The question is which thickness of a film with (110) faces brings the minimum direct gap of GaSb (zinc blende) to 0.98 eV, within 0.04 eV. Calculations with PBEsol in VASP answer it. The available settings are 4.3, 8.6, 13 and 17.3 Å. No others can be run.

First setting: 4.3 Å. Result: 1.24 eV. The first setting lay at the edge of the range. The resulting value was too high. The search could only continue in one direction. It continued with 8.6 Å. The value there is 0.96 eV. The result lies within the tolerance. No further runs are needed.